Searching crystals of three elements for a target shear modulus

Which of 11 crystals of three elements has a shear modulus of 32.2 GPa, within 2.0 GPa? We answer this by calculating one candidate at a time with MACE-MPA-0+D3(BJ) in MACE 0.3.16.

Earlier calculations already give the volume per atom for every candidate. These values are collected in the following table.

| candidate | structure | volume per atom (Å³) |
|---|---|---|
| Zr2SeS3 | P3m1 | 23.02 |
| ZnSe3C | R-3c | 20.38 |
| Zn3H4O5 | P-3m1 | 8.58 |
| Ge2SnN4 | P2_1/m | 13.85 |
| ZrTeO4 | Cmmm | 13.70 |
| GaInS2 | P3m1 | 24.21 |
| LuGa3O6 | Cm | 11.79 |
| CoIrSi2 | P2_1 | 11.79 |
| Ba3SrO8 | Immm | 16.50 |
| ScSiSe3 | R-3 | 23.43 |
| Hg3TeS2 | C2 | 26.20 |

Among crystals of three elements, a larger volume per atom mostly goes with a lower shear modulus, as earlier results show. We use this to choose which candidate to calculate.

For Zr2SeS3, the first candidate, the shear modulus is 19.9 GPa. The value falls short of the target. A candidate with a smaller volume per atom is ZnSe3C (20.38 Å³), and its result is 15.6 GPa. Contrary to the rule of thumb, ZnSe3C took us further from the target. The volume per atom evidently does not decide everything, and the search goes on. Since we are below the target, we move to a smaller volume per atom. Ba3SrO8, at 16.50 Å³, gives 32.0 GPa. This value matches the target of 32.2 GPa, so the crystal is the one sought, and we stop here.